Which of 9 crystals that contain hafnium has a formation energy of -0.8235 eV/atom, within 0.0200 eV/atom? Calculations with PBEsol in GPAW, one candidate at a time, can find out. Earlier calculations already give the mean nearest-neighbour distance of each candidate, as the table shows.

```
candidate	mean nearest-neighbour distance (Å)
ScHf4AlN2 (P-6m2)	2.4397
HfNb3Si4 (Pmmn)	2.5967
HfSnS4 (P-4m2)	2.5008
Hf2Nb2Si3Ge (Pm)	2.5339
Hf2PbC (P6_3/mmc)	2.4806
HfW3Si6Ge2 (Cm)	2.6253
Hf3Si2Ge4 (C222)	2.7000
Hf5W3Si6Ge2 (Pmm2)	2.6379
ZrHfCr2W2 (Imm2)	2.7082
```

A useful pattern holds for crystals that contain hafnium in earlier results: a larger mean nearest-neighbour distance mostly comes with a higher formation energy.

A calculation for Hf5W3Si6Ge2 opens the search and yields -0.2886 eV/atom. Above the target, then. Next in line is ScHf4AlN2, chosen for its smaller mean nearest-neighbour distance of 2.4397 Å, and it gives -1.0541 eV/atom. The last two points suggest, along a straight line, a mean nearest-neighbour distance near 2.4994 Å. Among those left, HfSnS4 is closest at 2.5008 Å, and its result is -0.8202 eV/atom. This crystal fits, and the search ends here.